Which of 12 crystals of space group C2 has a Young's modulus of 110.4 GPa, within 6.0 GPa? To find out, I calculated the Young's modulus of the candidates one at a time with MACE-MPA-0+D3(BJ) in MACE. For each candidate, the mean nearest-neighbour distance has been calculated previously and is given in the following table.

```
candidate      mean nearest-neighbour distance (Å)
AlGaCu2Te2Se2                                2.460
YScHf2O7                                     2.002
Hg3SeS2                                      2.446
La4SeSO12                                    1.936
LaYTaNbO8                                    1.987
LaYNb2O8                                     1.985
LuInSi2O7                                    1.733
Al3InHg2Te8                                  2.678
InAgTeS                                      2.607
LaYTa2O8                                     1.987
Na2BiSbO4                                    2.151
NaSbP2Se6                                    2.343
```

In earlier results for crystals of space group C2, the mean nearest-neighbour distances and Young's moduli mostly move in opposite directions, a larger mean nearest-neighbour distance going with a lower Young's modulus. I used this when choosing among the candidates.

Starting with InAgTeS, I obtained a Young's modulus of 27.4 GPa. That is too low, so I took a crystal with a smaller mean nearest-neighbour distance next: NaSbP2Se6, with a mean nearest-neighbour distance of 2.343 Å. It gave 23.6 GPa. With NaSbP2Se6 the result moved the wrong way, contrary to expectation from the mean nearest-neighbour distance. Other factors evidently play a part, and I carried on with the search. To bring the value up, the next crystal needed a smaller mean nearest-neighbour distance. I took La4SeSO12, with 1.936 Å, and the result was 108.5 GPa. This is the crystal I was looking for, so the search ends here.